A screen of crystals that contain germanium by maximum atomic spin moment

Among 15 crystals that contain germanium, one was sought with a maximum atomic spin moment of 2.10 μB, within 0.20 μB. The PBE+U calculations, run in VASP, took one candidate at a time.

The volume per atom of the candidates had been calculated before, and the values appear in the table below.

```
candidate               volume per atom (Å³)
Li2Gd2SiGe (Pmmn)                       20.5
GdV6Si2Ge4 (P6/mmm)                     15.4
Cr2Ge2O7 (C2/m)                         11.9
Li2CrGeO5 (Pmn2_1)                      10.9
Na2CoGe2O6 (Fdd2)                       14.5
Cs6FeGe2O8 (P-1)                        24.2
Ba2EuGe2 (P4_32_12)                     33.2
GdIr4Ge2 (P4_2/mnm)                     16.9
Mn4GeO7 (P6_3)                          12.1
Cr2GeO5 (Cmc2_1)                        12.6
CoAg2GeO4 (Pc)                          14.3
EuHf3Mn4Ge4 (Pm)                        17.4
Gd2Ge6Sn (C2/m)                         22.8
CsGdGeSe4 (P2_12_12_1)                  33.0
EuFe6Si2Ge4 (Cmcm)                      13.8
```

The choice of candidates drew on a pattern seen earlier in crystals that contain germanium: where the volume per atom was larger, the maximum atomic spin moment was mostly larger as well.

The first candidate was Mn4GeO7, with a maximum atomic spin moment of 4.59 μB. The value was too high, pointing to a smaller volume per atom. The next candidate, Li2CrGeO5 with 10.9 Å³, gave 2.10 μB. The match was close enough to 2.10 μB, and the search among the crystals ended with this one.